Calculations with MACE-MPA-0 in MACE 0.3.16 are used to find out at which biaxial strain in the (001) plane the mean nearest-neighbour distance of Zn3CdSe4 (P-43m) equals 2.519 Å, to within 0.001 Å. Runs are available only at the following settings: -0.8, 0, +0.8 and +1.6 %.

The starting point is 0 %, and the result there is 2.524 Å. So far the value is too high. It is known that stretching a crystal usually moves its atoms apart, and this points to -0.8 % as the next setting. The run there returns 2.519 Å. With this result inside the tolerance, the workflow stops, having used two runs in total.